## Matching a chosen minimum direct gap within a set of crystals that contain boron

We calculate the minimum direct gap of 12 crystals that contain boron with LAK in VASP 6.6.1, one candidate at a time, until one comes within 0.200 eV of 5.417 eV.

For reference, the candidates and their formation energies from earlier calculations are:

| candidate | formation energy (eV/atom) |
|---|---|
| AlIn3B2N6 (Cm) | -0.30 |
| AlB2PN2 (P3m1) | -0.67 |
| AlGa2BN4 (Pm) | -0.86 |
| BaBIF4 (F-43m) | -3.10 |
| In3BN4 (R-3m) | 0.61 |
| AlBAsN (P3m1) | -0.63 |
| InBSbP (P3m1) | 0.03 |
| SrSnB2O6 (R-3) | -2.71 |
| Al3BN4 (P3m1) | -1.29 |
| Al2GaB3N6 (P3m1) | -0.89 |
| SnPbB2O6 (R-3) | -2.28 |
| Ga2InB2As5 (I-4m2) | -0.06 |

In earlier results for crystals that contain boron, the minimum direct gap was mostly smaller where the formation energy was higher. We use that to pick the next candidate.

The first candidate is AlGa2BN4, and its minimum direct gap comes out at 3.667 eV.

We need to go up, so we try SnPbB2O6, whose formation energy of -2.28 eV/atom is lower. The calculation gives 4.803 eV.

From the last two results, a linear estimate gives a formation energy of about -3.05 eV/atom. BaBIF4, at -3.10 eV/atom, is the closest remaining candidate, and the calculation gives 5.501 eV.

That matches 5.417 eV within the tolerance, so this crystal is the one, found after three runs.